The goal is to find the biaxial strain in the (100) plane that brings the in-plane stress of Na5NiSO2 (P4/mmm) to -1.183 GPa, with a tolerance of 0.200 GPa. Each run is a PBEsol calculation in VASP. In this exercise, calculations are limited to -2, -1, +1 and +2 %.

The calculation at +2 % comes out at 1.857 GPa.

The current value is too high. We know that more stretching needs more tensile stress. That points to +1 % as the next setting, and it gives 0.989 GPa.

The result moved the right way without reaching the target. A run further on, at -2 %, gives -2.396 GPa.

A linear estimate based on the last two runs points to about -0.9 %. We take the nearest available setting, -1 %, which gives -1.125 GPa.

That meets the target of -1.183 GPa within the tolerance, and the search ends.